Using GPAW with LDA, we screen 13 crystals that contain arsenic one by one for a maximum zone-centre phonon frequency without LO shift of 264.21 cm⁻¹ within 10.00 cm⁻¹.

Already known for all candidates is the mean atomic mass, shown below.

| candidate | structure | mean atomic mass (u) |
|---|---|---|
| GaTlAsP | Pmm2 | 95.00 |
| LaAs | rock salt | 106.92 |
| Be2AsI | P3m1 | 54.96 |
| CaZn2As2 | P-3m1 | 64.14 |
| GaAlAs2 | P-4m2 | 61.64 |
| GaIn2SbAs2 | I-4m2 | 95.16 |
| TaAs | I4_1md | 127.94 |
| BeGeAs2 | R3m | 57.87 |
| Al3AsP2 | P3m1 | 36.30 |
| Al4As3P | P-43m | 45.46 |
| NaLi2As | Heusler | 27.95 |
| ScGaAsP | R3m | 55.14 |
| TiAs | rock salt | 61.39 |

Earlier results show that crystals that contain arsenic with a higher mean atomic mass mostly have a lower maximum zone-centre phonon frequency without LO shift. The selection follows this trend. BeGeAs2 is tried first, with a maximum zone-centre phonon frequency without LO shift of 537.44 cm⁻¹. This is too high, so a crystal with a higher mean atomic mass follows: TaAs (127.94 u), giving 263.31 cm⁻¹. This is the crystal sought, found after two runs.